For Sr (fcc), the shear strain ε_xy was sought at which the energy above the undeformed crystal equals 2.7 meV/atom to within 0.1 meV/atom, using the unnamed plane-wave code with PBE. Only the settings +0.29, +0.57, +0.86, +1.14, +1.43, +1.71 and +2 % can be used for the runs.

The first setting tested was +0.29 %, giving 0.1 meV/atom.
Because the energy rises as the crystal is deformed further, a result that is too low indicates on which side the next setting lies. +0.57 % was therefore run, giving 0.2 meV/atom.
The last step went in the right direction but not far enough, so the next run was made further on, at +0.86 %. It gave 0.5 meV/atom.
The change was in the right direction but insufficient, and +1.43 % was therefore tried next, yielding 1.4 meV/atom.
The step was too small. A run further along, at +2 %, resulted in 2.7 meV/atom.
This lies within the tolerance, and the search was completed.